### Control of the uniaxial stress of SrZrTiPbO6 (P4mm) by way of the strain along [001] under uniaxial stress

For SrZrTiPbO6 (P4mm), the uniaxial stress is to be brought to 1.4 GPa, within 0.3 GPa, by varying the strain along [001] under uniaxial stress. Calculations with PBEsol in VASP supply the values. Calculations are available only at -3, -1.5, +1.5 and +3 %.

Starting at −3 %, the calculation returns −4.7 GPa. The value so far is too low. Since more stretching needs more tensile stress, the next setting is +1.5 %. It gives 1.3 GPa. The target was 1.4 GPa. This result is within the tolerance, so no further run is needed.